The target is a minimum direct gap of 2.23 eV, within 0.20 eV, among 13 crystals of space group R-3. Calculations with HSE06 in VASP were done for one candidate at a time. The crystal structures had already been relaxed with r2SCAN before these calculations were done. Below is a table of the candidates with their mean atomic mass, which is already known.

| candidate | mean atomic mass (u) |
|---|---|
| MnSnO3 | 44.3 |
| MnSiO3 | 26.2 |
| La2TiPbO6 | 62.9 |
| La2TiSnO6 | 54.0 |
| La2NiHgO6 | 63.3 |
| CsAlC2O6 | 28.0 |
| ZrMnO3 | 38.8 |
| NaSbO3 | 38.5 |
| MgHfSe3 | 87.9 |
| LiSbO3 | 35.3 |
| MnGeO3 | 35.1 |
| LiAlC2O6 | 15.4 |
| TaNbAg2O6 | 58.6 |

Previous results indicate that, for crystals of space group R-3, those with a higher mean atomic mass tend to have a smaller minimum direct gap. I used this to select the candidates.

I began with MnSnO3, which gives 2.45 eV.

As this is too high, a crystal with a higher mean atomic mass was needed, and La2TiSnO6, at 54.0 u, gives 2.11 eV.

This lies close enough to the target of 2.23 eV, so the search ended with this crystal after two runs.